Using VASP with r2SCAN+rVV10, we locate the pressure at which InB2SbN2 (P3m1) reaches a volume per atom of 11.63 Å³ to within 0.05 Å³. The available settings are limited to 0, 1.5, 3 and 6 GPa.

Our starting point is 0 GPa, with a result of 12.09 Å³. So far the result is too high. From physics, pressure lowers the volume per atom. This points to 1.5 GPa, and the run gives 11.95 Å³. The last two runs define a straight line that meets the target at about 4.9 GPa. We therefore calculate at 6 GPa, the nearest option, which gives 11.53 Å³. The runs at 1.5 GPa and 6 GPa fall on either side of the target. We choose 3 GPa, between them, and find 11.79 Å³. None of the available settings gives a result within the tolerance. The results for the neighbours 3 GPa and 6 GPa enclose the target of 11.63 Å³, and 6 GPa lies nearest with 11.53 Å³. Interpolating linearly between them gives roughly 4.8 GPa for the target.

The table below lists all runs described above in the order in which we performed them.

```
pressure (GPa)  volume per atom (Å³)
0                              12.09
1.5                            11.95
6                              11.53
3                              11.79
```